Among 11 crystals of space group P6_3/mmc, we seek one whose net spin moment per atom is 5.3 μB, within 0.1 μB. Calculations with PBE+U in VASP check the candidates one at a time. Earlier calculations supply one number per candidate: its volume per atom. The table gives these numbers.

| candidate | volume per atom (Å³) |
|---|---|
| Ba3SrV2O9 | 15.7 |
| CsFeF3 | 17.0 |
| Gd2OsRe3 | 18.8 |
| Cs2RbCr2F9 | 19.0 |
| Rb3ZnFe2F9 | 15.7 |
| Eu3Ni7BC | 14.1 |
| Ba3V2IrO9 | 13.4 |
| Eu10Hg3Ru | 35.3 |
| Gd3Y2Zn2 | 27.8 |
| Gd6Hf3FeW4 | 22.7 |
| Mn4GaFeO7 | 12.8 |

For crystals of space group P6_3/mmc, earlier results point one way. When the volume per atom is larger, the net spin moment per atom is mostly larger too. That helps decide which candidate to try.

1. The first candidate is Rb3ZnFe2F9. Its net spin moment per atom comes out at 0.5 μB.
2. Too low. Eu10Hg3Ru has a larger volume per atom, namely 35.3 Å³, so it comes next. It gives 5.4 μB.

The result is within the tolerance of the target value. This crystal is the answer.